## CdAs2 (I4_122) and the share of Cd replaced by Hg needed for a target density

At which share of Cd replaced by Hg does the density of CdAs2 (I4_122) reach 6.05 g/cm³, within 0.09 g/cm³? Calculations with PBEsol in Quantum ESPRESSO answer this. Each candidate setting must come from this list: 0, 25, 50, 75 and 100 %.

Starting at 50 %, we get 6.78 g/cm³. This exceeds the target. A second setting, 0 %, tells us more: it gives 5.87 g/cm³.

The results at 0 % and 50 % enclose the target. At 25 %, between the two, the value is 6.33 g/cm³. Between 0 % and 25 %, which are adjacent settings, the result passes through 6.05 g/cm³ somewhere, but neither setting lands close enough. 0 % gets nearest, at 5.87 g/cm³. A straight-line estimate places the crossing at about 10 %.